This search covers 13 crystals that contain nitrogen. The goal is a band gap of 3.707 eV within 0.200 eV, and we calculate candidates one at a time using MS2 in GPAW. The geometries come from an earlier relaxation with PBEsol.

Below is the mean atomic mass for all candidates, known before the search starts.

```
candidate           mean atomic mass (u)
InN (wurtzite)                      64.4
Si3Ge3N8 (P-6)                      29.6
HfTiN2 (P-6m2)                      63.6
Al5GaN6 (P31m)                      24.1
Ti2N (CdI2 type)                    36.6
Al3Ga2InN6 (P3m1)                   34.9
ScInN2 (R3m)                        46.9
ZrN (rock salt)                     52.6
Sc2AlInN4 (P4/mmm)                  36.0
YSc2Ga3N6 (C2/m)                    39.3
Sc2AlGaN4 (P3m1)                    30.3
InN (WC type)                       64.4
Si3N4 (Fd-3m)                       20.0
```

Among crystals that contain nitrogen, a higher mean atomic mass has mostly gone with a smaller band gap in earlier results. We use that to guide the choice.

Our first calculation is for HfTiN2 and gives 0.000 eV.

Below the target. Si3Ge3N8 has a lower mean atomic mass, 29.6 u, and gives 3.596 eV.

This crystal meets the requirement, which finishes the search after two runs.